To pin down the strain along [11-20] under uniaxial stress at which ZrNb5CN5 (P3m1) had a density of 8.133 g/cm³, within 0.007 g/cm³, a series of PBEsol runs was made in VASP. Only a fixed set of settings was available for the simulations: 0, +1, +2 and +3 %.

At +1 %, the starting point, the result was 8.180 g/cm³.

With the current value too high, the search drew on a basic fact: stretching a crystal usually lowers its density. Following it, the next run was made at +2 % and gave 8.136 g/cm³. The value was within the tolerance of the target, which ended the search after two runs.